This search looked for the biaxial strain in the (0001) plane that gave Si3As4 (P31c) a volume per atom of 22.05 Å³, within 0.06 Å³. The volume per atom was calculated with PET-MAD-S 1.6+D3(BJ), using UPET. Calculations could be done only for the settings -3.6, -2.4, -1.2 and 0 %, and no values between or beyond these were available.

A first run was made at 0 %. It gave 22.84 Å³. At this point the value was too high. From physics, stretching a crystal usually gives it more volume. Following this, −1.2 % was run next and gave 22.44 Å³. A straight line through the last two runs reached the target at about −2.4 %. The nearest available setting was −2.4 %, which gave 22.04 Å³. As this was close enough to 22.05 Å³, the search was finished.

All the runs described above are listed in the table below, in the order in which they were carried out.

```
strain (%)  volume per atom (Å³)
0                          22.84
−1.2                       22.44
−2.4                       22.04
```